To establish the biaxial strain in the (110) plane that gives ScAlN2 (P4/mmm) an in-plane stress of 6.55 GPa (tolerance 0.70 GPa), a series of PBE calculations was performed with Quantum ESPRESSO. Runs are available at -1.6, -0.8, +0.8 and +1.6 % and at no other settings.

The search started at +0.8 %, where the value obtained was 3.22 GPa. The current result was too low, and given that more stretching needs more tensile stress, the appropriate next setting was +1.6 %. This run returned 6.13 GPa. The result is within the tolerance, and no further runs were needed. In total the search took two runs.